This section determines the strain along [11-20] under uniaxial stress that gives MgZnSi2O6 (R3) a band gap of 4.643 eV, within 0.004 eV, from PBEsol calculations in the unnamed code. The available settings are limited to -3.6, -2.4, -1.2 and 0 %.

Our starting point is 0 %, with a result of 4.569 eV. Because the first run already sits at the end of the available range and its result is too low, the search continues on the one remaining side with −2.4 %, which yields 4.643 eV. This satisfies the tolerance, and the search concludes.